# Searching crystals of two elements for a target volume per atom

We screened 10 crystals of two elements for a volume per atom of 11.6 Å³, within 0.9 Å³, by calculating one candidate at a time with RPBE in VASP.

The table below gives the known mean atomic mass of each candidate.

| candidate | structure | mean atomic mass (u) |
|---|---|---|
| GaSb3 | Fm-3m | 109 |
| BN | zinc blende | 12 |
| ZrCu | rock salt | 77 |
| PbTe | rock salt | 167 |
| SiO2 | P4_12_12 | 20 |
| Ta2N | C2/m | 125 |
| CuO | P4/mmm | 40 |
| YbH3 | Fm-3m | 44 |
| YHg | CsCl type | 145 |
| CdSe | wurtzite | 96 |

The selection relied on a trend observed earlier for crystals of two elements: where the mean atomic mass was higher, the volume per atom was mostly larger as well.

The first candidate was CdSe, with a calculated volume per atom of 31.2 Å³. The value lay above the target, and the search moved to a lower mean atomic mass. The candidate BN, with a mean atomic mass of 12 u, gave 6.0 Å³. The last two results, joined by a straight line, pointed to a mean atomic mass of about 31 u. Among those left, CuO was closest at 40 u, and it gave 12.0 Å³. This crystal was therefore identified as the one sought, and the search ended after three runs.